We look for the pressure that gives Si2Ge3Sn (P3m1) a lattice parameter c of 10.00 Å, within 0.01 Å, using PBE calculations in GPAW. Runs can only be set up at the following settings: 0, 1, 2 and 3 GPa.

At 3 GPa, the first run gives 9.96 Å. So far the result is too low, and it is known that pressure usually shortens the lattice parameters. The search therefore continues with 1 GPa and obtains 10.05 Å. Taking a straight line through the last two points, the target falls at about 2.1 GPa. Running at the nearest setting, 2 GPa, gives 10.00 Å. Since this is within the tolerance, no further runs are needed. In total the search took three runs.

The table below lists every run described above, in the order in which they were made.

\begin{tabular}{lr}
\hline
pressure (GPa) & c (Å) \\
\hline
3 & 9.96 \\
1 & 10.05 \\
2 & 10.00 \\
\hline
\end{tabular}